Question: for which biaxial strain in the (0001) plane is the band gap of MgZnSeS (P3m1) equal to 2.024 eV, within 0.007 eV? I settle it with calculations at the PBE level in GPAW. All structures were first relaxed with PBEsol, and I used them as they were. Only the following settings can be computed: -1.2, 0, +1.2 and +2.4 %.

A first run at 0 % yields 2.047 eV.
Too high. I need a second run to see which way to move, and at +1.2 % I obtain 2.011 eV.
Since 0 % and +1.2 % are adjacent settings whose results straddle the target of 2.024 eV, and both fall outside the tolerance, no setting succeeds. I report +1.2 % as the closest, with 2.011 eV, and an interpolated estimate of about +0.8 %.